Using ABINIT with PBEsol, we search for the biaxial strain in the (0001) plane at which the in-plane stress of GaAlN2 (P3m1) equals -4.34 GPa, allowing 0.40 GPa. Runs can be performed at -1, -0.5, +0.5 and +1 %, but not at any intermediate setting.

Our first run is at +0.5 % and gives 2.17 GPa. The result so far is too high. Since more stretching needs more tensile stress, we move to -0.5 %, which gives -2.25 GPa. Fitting a straight line to the last two runs gives about -0.97 %. Running at -1 %, the nearest setting, yields -4.59 GPa. This matches the target of -4.34 GPa within the tolerance, so the search ends.